# Picking a crystal with a set effective hole mass from crystals of three elements

The aim is to find, among 11 crystals of three elements, a crystal with an effective hole mass of 0.708 mₑ within 0.020 mₑ. Candidates are calculated one after another with PBE in GPAW 26.7.0. The table lists the minimum direct gap of each candidate, taken from earlier calculations.

| candidate | structure | minimum direct gap (eV) |
|---|---|---|
| Sc2GeSe4 | I-4m2 | 0.7 |
| Ga2InN3 | I-4m2 | 0.5 |
| VCoSi | half-Heusler | 1.1 |
| Ga2CS | R3m | 1.0 |
| SiCO4 | I-4 | 7.1 |
| ZnHg2S3 | C2 | 1.6 |
| LuScO3 | P3m1 | 3.9 |
| Ag2ICl | R-3m | 0.6 |
| Al5Sb2As3 | Imm2 | 0.8 |
| Mg3AsP | Cmme | 0.7 |
| HfPtSi | half-Heusler | 2.1 |

For crystals of three elements, earlier results suggest that the minimum direct gap and the effective hole mass tend to rise together. Candidates with a larger minimum direct gap are therefore expected to have a larger effective hole mass.

We start with Mg3AsP, which gives 0.478 mₑ.

The value falls short of the target, so the next choice is VCoSi, whose minimum direct gap is larger at 1.1 eV. Its result is 0.719 mₑ.

With this result, the search has found its crystal after two runs.